# Finding a target density of states near the Fermi level among crystals that contain strontium

Among 13 crystals that contain strontium, we look for a density of states near the Fermi level of 0.326 states/eV per atom, to within 0.020 states/eV per atom, running WC in GPAW for one candidate after another. Geometries come from an earlier relaxation with PBE. The table below lists the mean atomic mass of each candidate, which is already known.

| candidate | mean atomic mass (u) |
|---|---|
| SrPd2As2 (P4/nmm) | 90 |
| Sr2TiNbO6 (P4/mmm) | 41 |
| SrIr2 (cubic Laves) | 157 |
| SrNi2As2 (P4/nmm) | 71 |
| SrAu2As2 (P4/nmm) | 126 |
| Sr2NbBiO6 (P4/mmm) | 57 |
| Sr2Zr2GaIr4 (C2/m) | 133 |
| SrNb2PbO6 (P4/mmm) | 58 |
| Sr2HfRuO6 (P4/mmm) | 55 |
| Sr2ZrNbO6 (P4/mmm) | 46 |
| SrRu2PbO6 (Imm2) | 59 |
| Sr2HfTaO6 (P4/mmm) | 63 |
| SrPt2As2 (P4/nmm) | 126 |

Guiding the choice is a trend from earlier results for crystals that contain strontium: those with a higher mean atomic mass mostly have a higher density of states near the Fermi level.

First up: SrRu2PbO6, with a density of states near the Fermi level of 0.547 states/eV per atom.

With the value too high, Sr2TiNbO6 is tried next for its lower mean atomic mass of 41 u. Result: 0.200 states/eV per atom.

Drawing a straight line through the last two points suggests a mean atomic mass of roughly 48 u, so Sr2ZrNbO6 (46 u) is next. It gives 0.252 states/eV per atom.

Too low. Turning to a higher mean atomic mass, the next candidate is Sr2NbBiO6 (57 u), which gives 0.133 states/eV per atom.

Against expectation, Sr2NbBiO6 lands further from the target. Clearly mean atomic mass alone does not decide, and the search continues. Since the result falls short of the target, SrNb2PbO6 follows, with a higher mean atomic mass of 58 u, and yields 0.328 states/eV per atom.

This crystal is the one sought, matching 0.326 states/eV per atom. The search ends after five runs.